**Crystals that contain boron screened for Debye temperature**

The question is which of 9 crystals that contain boron has a Debye temperature of 719 K, within 20 K. I calculated the Debye temperature for one candidate at a time, with MACE-MPA-0 in MACE. The candidates and their known mean atomic mass:

```
candidate    structure  mean atomic mass (u)
AlGaBN3           P3m1                 24.92
Al4B2O              Cm                 20.79
ScAlGaBN4         Aem2                 26.06
SrB6             Pm-3m                 21.78
InBPN             P3m1                 42.65
LaNdB4C4          P4/m                 37.44
FeCoNi2B4           Cm                 34.43
BN         zinc blende                 12.41
Be3B2O6       P4_2/mnm                 13.15
```

The choice was guided by earlier results for crystals that contain boron. In those, a higher mean atomic mass mostly came with a lower Debye temperature.

The first candidate is InBPN. Its Debye temperature comes out as 381 K. Too low, so I picked FeCoNi2B4, whose mean atomic mass is lower at 34.43 u. Its result is 677 K. The result is below the target. I moved to a crystal with a lower mean atomic mass, ScAlGaBN4 with 26.06 u. It comes out at 682 K. That is too low. So the next candidate has a lower mean atomic mass: AlGaBN3, at 24.92 u. It gives 716 K. The answer is AlGaBN3, at 716 K.